Required pressure for a target band gap in Ba2ZrTiO6 (Fm-3m)

We need the pressure that brings the band gap of Ba2ZrTiO6 (Fm-3m) to 2.330 eV, within 0.007 eV. Runs are made with LDA in GPAW. The input structures had already been relaxed using PBE. The run grid is fixed at 0, 2.5, 5, 7.5 and 10 GPa. Points between these settings cannot be run.

First run, at 0 GPa: 2.228 eV. Run one was made at an extreme setting and came out too low. That leaves settings on one side only. 2.5 GPa is next, with a result of 2.266 eV.

A straight line through the last two runs reaches the target at about 6.7 GPa. The nearest available setting is 7.5 GPa. It gives 2.333 eV. This is within the tolerance. The search ends after three runs.